Question: at which biaxial strain in the (001) plane does the band gap of PbTe (rock salt) reach 1.775 eV, within 0.009 eV? We answer this with PBE0 calculations in PySCF 2.15.1. Structure relaxation was done separately, with PBEsol. Only the settings -2, -1, 0, +1 and +2 % are available for runs.

The first run, at 0 %, gives 1.716 eV. We are below the target. With one point the direction is unclear, so the next run is at +1 %. It yields 1.752 eV. A linear estimate from the last two points puts the target near +1.6 %. We run +2 %, the closest setting. It gives 1.774 eV. That is within the tolerance of the target. The search ends here.